Finding the strain along [110] under uniaxial stress at which ScPO4 (I4_1/amd) reaches a given volume per atom

The question was which strain along [110] under uniaxial stress gave ScPO4 (I4_1/amd) a volume per atom of 10.507 Å³, within 0.005 Å³. It was answered with calculations using PBEsol in VASP. Runs were possible only at the following settings: -1.5, -0.75, 0, +0.75 and +1.5 %.

At 0 %, the first run gave 10.456 Å³.

At this point the result was too low. It is known that stretching a crystal usually gives it more volume. The search therefore moved to +0.75 %, which gave 10.481 Å³.

A linear estimate from the last two runs put the target at about +1.53 %, so the next run was made at the nearest available setting, +1.5 %. It gave 10.504 Å³.

With the result within the tolerance around the target of 10.507 Å³, the search was complete after three runs.